### Control of the biaxial strain in the (001) plane to set the density of Ga2InSb3 (Imm2)

At which biaxial strain in the (001) plane does Ga2InSb3 (Imm2) attain a density of 5.577 g/cm³ (tolerance 0.010 g/cm³)? This is addressed with PBEsol calculations performed in VASP. Calculations are available only at the following settings: -2, -1, 0, +1 and +2 %.

The first run, at 0 %, gives 5.624 g/cm³. The current value is too high. Since stretching a crystal usually lowers its density, the next run uses +2 % and gives 5.518 g/cm³.

The linear estimate is +0.9 %. The nearest setting, +1 %, is calculated next and gives 5.571 g/cm³. The target of 5.577 g/cm³ is thus reached within tolerance after three runs.